### Search of crystals of space group I-4m2 that contain phosphorus for a set value of static permittivity

Calculations with PBE in VASP 6.6.1 are used to find, among 8 crystals of space group I-4m2 that contain phosphorus, one whose static permittivity is 11.34 within 0.06. Candidates are taken one at a time. Previous calculations give the minimum direct gap for each of the candidates. These values are set out in the table that follows.

| candidate | minimum direct gap (eV) |
|---|---|
| Al2GaAs2P | 1.30 |
| Al2Ga3P5 | 1.57 |
| Al3As2P | 1.84 |
| AlGa4P5 | 1.61 |
| AlGa2P3 | 1.78 |
| Al3AsP2 | 1.88 |
| Al4GaP5 | 1.70 |
| Al3Ga2P5 | 1.65 |

For crystals of space group I-4m2 that contain phosphorus, previous results indicate that the minimum direct gap and the static permittivity tend to move in opposite directions, a larger minimum direct gap mostly accompanying a lower static permittivity. The next candidate is chosen with this in mind.

Beginning with Al4GaP5, the result is 10.90. The value is too low. A crystal with a smaller minimum direct gap is taken next, Al2Ga3P5 (1.57 eV), and gives 11.89. Joining the last two results by a straight line gives a minimum direct gap of about 1.64 eV for the target. Al3Ga2P5, with 1.65 eV, is the closest of those remaining and gives 11.38. This is the crystal sought, as its value is close enough to 11.34.